In this exercise we ask at which biaxial strain in the (111) plane the in-plane stress of Ba4Bi3 (I-43d) reaches -0.654 GPa, within 0.060 GPa. We answer the question with r2SCAN calculations in VASP 6.6.1. For this task, the runs have been set up at -1.5, -0.75, +0.75 and +1.5 % and at no other settings.

A first run at -0.75 % gives a value of -0.321 GPa.
Our current result is too high, and we know that more stretching needs more tensile stress. This tells us which side of the range to search, and the next run, with -1.5 %, gives -0.664 GPa.
Since the value now falls within the tolerance, no further runs are needed, and the search finishes after two runs.